Among 10 crystals of three elements, we look for a longitudinal speed of sound of 7.127 km/s, with a tolerance of 0.200 km/s. The longitudinal speed of sound is calculated with SevenNet-0 in SevenNet 0.13.0, one crystal after another. The mean atomic mass is already known for every candidate and is listed below.

<table>
<tr><th>candidate</th><th>mean atomic mass (u)</th></tr>
<tr><td>SrLa3Bi2 (Immm)</td><td>153.72</td></tr>
<tr><td>BaGa3Sn2 (P-3m1)</td><td>97.32</td></tr>
<tr><td>MnFeNi (Cm)</td><td>56.49</td></tr>
<tr><td>Ga3SbAs2 (P3m1)</td><td>80.13</td></tr>
<tr><td>ZrHfN2 (P4/nmm)</td><td>74.43</td></tr>
<tr><td>NbSbO5 (Cmc2_1)</td><td>42.09</td></tr>
<tr><td>ScInO3 (R3c)</td><td>41.55</td></tr>
<tr><td>Zn2CuO3 (Cm)</td><td>40.38</td></tr>
<tr><td>Nb4WMo5 (P4/mmm)</td><td>103.52</td></tr>
<tr><td>Ga4As3P (P-43m)</td><td>66.83</td></tr>
</table>

Earlier results for crystals of three elements show that those with a higher mean atomic mass mostly have a lower longitudinal speed of sound. This guides the choice of candidates.

The search begins with Nb4WMo5. Its calculated longitudinal speed of sound is 5.126 km/s. Too low, so we pick a lower mean atomic mass. For MnFeNi, with 56.49 u, we get 7.038 km/s. This crystal is the one we were looking for.